At what biaxial strain in the (0001) plane does the density of Mg2SiGeO6 (R3) reach 4.488 g/cm³, to within 0.010 g/cm³? This is answered with a series of rigid-ion Morse calculations in LAMMPS 22 Jul 2025. No intermediate settings are available, as runs are limited to -3.6, -2.4, -1.2 and 0 %.

The first run, at 0 %, gives 4.252 g/cm³. At this point the result is too low. It is known that stretching a crystal usually lowers its density, so the search moves to -2.4 %, obtaining 4.404 g/cm³. A straight line through the last two runs reaches the target at about -3.7 %. The nearest available setting is -3.6 %, which gives 4.482 g/cm³. The result is close enough to 4.488 g/cm³, and the search stops here after three runs.